**Finding a target formation energy among crystals that contain aluminium**

We calculate the formation energy of 12 crystals that contain aluminium one by one with PBE+D4 in CP2K until one lands within 0.0300 eV/atom of −0.6315 eV/atom. Earlier calculations supply the volume per atom for every candidate. The table collects these values.

```
candidate	structure	volume per atom (Å³)
AlGa2Sb2P	I-4m2	25.88
Al3SbAs2	Cm	24.84
Al3Ga3PN5	Cm	12.30
Al3Ga4P3N4	Cm	14.42
Al3Ga3SbN5	Cm	13.36
AlBBiAs	P3m1	21.86
Al2In2BiSbAs2	Pmm2	29.41
NaCaAlAs2	Pmmm	28.11
Al2SbAs	P-4m2	25.93
Al3Ga4Sb3N4	Cm	16.60
Al3Ga3AsN5	Cm	12.61
Al3SbP2	P3m1	22.98
```

Earlier results show a trend within crystals that contain aluminium. A larger volume per atom mostly comes with a higher formation energy, which points to the next candidate.

The first candidate is Al3SbAs2, with a formation energy of −0.2740 eV/atom. That is too high, so the next candidate has a smaller volume per atom: Al3Ga4Sb3N4, at 16.60 Å³. It gives −0.3330 eV/atom. The result exceeds the target. We move to a smaller volume per atom and take Al3Ga3PN5 (12.30 Å³), which yields −0.8378 eV/atom. The linear estimate from the last two results points to a volume per atom near 14.06 Å³. We take Al3Ga4P3N4 (14.42 Å³), the nearest of those left, and get −0.6319 eV/atom. The result lies within the tolerance, so this is the crystal we look for, found after four runs.